**Search over share of Rb replaced by K for a chosen volume per atom of RbTaO3 (C2/m)**

The volume per atom of RbTaO3 (C2/m) was to be brought to 16.4 Å³, within 0.1 Å³, by choosing the share of Rb replaced by K. Each run used SevenNet-l3i5 in SevenNet 0.13.0. Runs were possible only at 0, 25, 50, 75 and 100 %.

The search started at 75 %, which gave 16.6 Å³.

The value was above the target. With a single run the direction was unknown, so a second run followed at 100 %, giving 16.3 Å³.

The result fell inside the tolerance, so no further runs were made. The search took two runs.

Interpolating between runs, exactly 16.4 Å³ would have been reached at about 91.7 %.